I look for a maximum gap near the Fermi level of 0.766 eV, within 0.090 eV, among 11 point defects in crystals that contain lead. Each candidate is calculated separately with PBE in Quantum ESPRESSO. Each candidate's change in volume per atom, taken from earlier calculations, is shown below.

```
candidate  crystal structure                      defect  change in volume (%)
Pb2SeS                    Pm                    12.5% As                 -0.97
RbPb2PBr2              P-6m2                      25% Se                 -1.30
ZrTiPb2O6               P4mm                    8.33% Cl                 11.70
PbS                rock salt  Sn-doped, cell of 32 atoms                 -0.44
HfTiPb2O6               Pmm2                     16.7% F                  0.73
Si2PbC3                 Imm2   P-doped, cell of 30 atoms                 -0.44
PbTiO3                  P4mm                      25% In                 -0.43
PbSe               rock salt  Au-doped, cell of 32 atoms                 -2.08
SiGe2PbO8                 C2                     6.25% N                  0.56
WMoPb2O8                 I-4  In-doped, cell of 24 atoms                 -1.82
BaZr2PbO6               Pmm2                     16.7% F                  1.76
```

For point defects in crystals that contain lead, I know from earlier results that the maximum gap near the Fermi level is mostly larger when the change in volume per atom is larger. I pick candidates accordingly. The first calculation, for Sn-doped PbS, gives 0.270 eV. Below target. The next choice is BaZr2PbO6 with 16.7% F, with a larger change in volume per atom of 1.76 %, giving 1.951 eV. Linear estimate: the target lies near a change in volume per atom of 0.21 %. The closest remaining candidate is SiGe2PbO8 with 6.25% N (0.56 %), which gives 1.878 eV. Too high. Moving to a smaller change in volume per atom, the next choice is PbTiO3 with 25% In (-0.43 %), which yields 0.778 eV. This is the crystal I was looking for.